Density of CoAg (WC type) and the strain along [1-100] under uniaxial stress required for a given value

This entry determines, by calculations with EAM in LAMMPS, the strain along [1-100] under uniaxial stress that brings the density of CoAg (WC type) to 9.79 g/cm³ within 0.01 g/cm³. Runs can be performed only at -3.6, -2.4, -1.2 and 0 %.

The search begins at −2.4 %, which gives 9.76 g/cm³. The last value was too low, and stretching a crystal usually lowers its density. Accordingly, −3.6 % is tried next and yields 9.79 g/cm³. The result meets the target within the tolerance, and the search stops here, after two runs.